Among 13 sheets that contain bromine, the crystal with an ionisation energy of 7.314 eV, within 0.050 eV, was searched for by calculating candidates individually with PBEsol in VASP 6.6.1.

Values of band gap for each candidate, taken from earlier calculations, are listed below.

\begin{tabular}{lr}
\hline
candidate & band gap (eV) \\
\hline
CdGeBr4Cl2 & 1.9 \\
Mg2BrCl3 & 3.6 \\
CrBr3 & 1.5 \\
Mg2GeBr6 & 3.0 \\
GeBr2 & 2.2 \\
In2PBr & 0.2 \\
CdBr2 & 3.3 \\
Na2ReI3Br3 & 0.9 \\
HgGeBr6 & 1.5 \\
ZnSiBr6 & 2.4 \\
AgSbBr4 & 1.3 \\
Na2ReI4Br2 & 0.8 \\
Mg3Br5Cl & 4.9 \\
\hline
\end{tabular}

In previous work on sheets that contain bromine, crystals with a larger band gap were found for the most part to have a higher ionisation energy. This observation informed the order in which candidates were examined.

AgSbBr4 was calculated first, with an ionisation energy of 5.884 eV. Since the value was too low, Mg3Br5Cl was calculated next, its band gap of 4.9 eV being larger. The result was 7.347 eV. This crystal thus satisfies the target of 7.314 eV and concludes the search.